### Setting the minimum direct gap of Hf3TiO8 (P2/m) by varying the pressure

The question is which pressure gives Hf3TiO8 (P2/m) a minimum direct gap of 2.336 eV, with a tolerance of 0.009 eV. PBE calculations in CP2K settle it. Only the settings 0, 1.5, 3 and 6 GPa are available for calculation, and no values in between can be run.

At 0 GPa, the first calculation gives 2.270 eV. Since the first run already used an end setting and fell short, the remaining candidates all lie on one side of it. Of these, 3 GPa was tried next and gave 2.317 eV. The result moved the right way, though not far enough. At 6 GPa, the next run gives 2.363 eV. Between the adjacent settings 3 GPa and 6 GPa the result crosses 2.336 eV, but neither lands within the tolerance, so no available setting fits. The nearest result is 2.317 eV, from 3 GPa. A straight line through both results meets the target at roughly 4.2 GPa.

All runs are collected in the following table in the order they were carried out.

| pressure (GPa) | minimum direct gap (eV) |
|---|---|
| 0 | 2.270 |
| 3 | 2.317 |
| 6 | 2.363 |